# The biaxial strain in the (0001) plane at which Hf2Se3S (P3m1) reaches a target mean nearest-neighbour distance

The aim is to find the biaxial strain in the (0001) plane at which the mean nearest-neighbour distance of Hf2Se3S (P3m1) reaches 2.6342 Å, to within 0.0010 Å. This is determined from calculations with PBE+D3(BJ) in GPAW 26.7.0. Results can only be obtained for -2, -1, 0, +1 and +2 %.

The search begins at 0 %, which gives 2.6262 Å.

At this stage the result is too low. It is known that stretching a crystal usually moves its atoms apart, so the search moved to +1 %, which gave 2.6339 Å.

The run at +1 % gives 2.6339 Å, which meets the target of 2.6342 Å. This took two runs in all.